Finding a crystal with a given elastic constant C11 among crystals of three elements

Which crystal has an elastic constant C11 of 134.0 GPa, within 20.0 GPa? There are 11 crystals of three elements to choose from. We calculate the elastic constant C11 for one at a time, with PBEsol in Quantum ESPRESSO.

Start with what is known. Earlier calculations give the following volumes per atom for the candidates.

| candidate | volume per atom (Å³) |
|---|---|
| Ti2CuRu (P4/mmm) | 14.024 |
| AlInAs2 (P-4m2) | 25.333 |
| Ti3TaC4 (Pm-3m) | 10.190 |
| LiPN2 (I-42d) | 9.315 |
| TiTaC2 (R-3m) | 10.441 |
| SrMgF4 (R-3m) | 12.947 |
| ZrNiSn (half-Heusler) | 18.617 |
| Ti2AsC (R-3m) | 13.113 |
| BaZn2Si2 (I4/mmm) | 19.736 |
| NbAlCo2 (P4/mmm) | 12.411 |
| Sc2AlN3 (I4/mmm) | 10.342 |

To choose, we look at earlier results for crystals of three elements. There, a lower elastic constant C11 mostly goes with a larger volume per atom.

1. Start with TiTaC2. Its elastic constant C11 is 597.0 GPa.
2. We are too high. A crystal with a larger volume per atom should help. AlInAs2 has 25.333 Å³ and gives 114.6 GPa.

This crystal is the one we were looking for.